For ZrNbO4 (P-4m2), the biaxial strain in the (001) plane giving a volume per atom of 10.854 Å³ within 0.020 Å³ is located with PET-MAD-S 1.6 calculations in UPET. The settings available for runs are limited to -1.5, -0.75, 0, +0.75 and +1.5 %.

The first run, at +0.75 %, gives 10.975 Å³. It is known that stretching a crystal usually gives it more volume. With the current value too high, -0.75 % was therefore chosen next, and 10.731 Å³ was obtained.

The linear estimate based on the last two runs is +0.01 %. Taking the nearest available setting, 0 %, yields 10.853 Å³. This is within the tolerance, and the search ends.

A complete list of the runs, in chronological order, is given below.

```
strain (%)  volume per atom (Å³)
0.75                      10.975
-0.75                     10.731
0                         10.853
```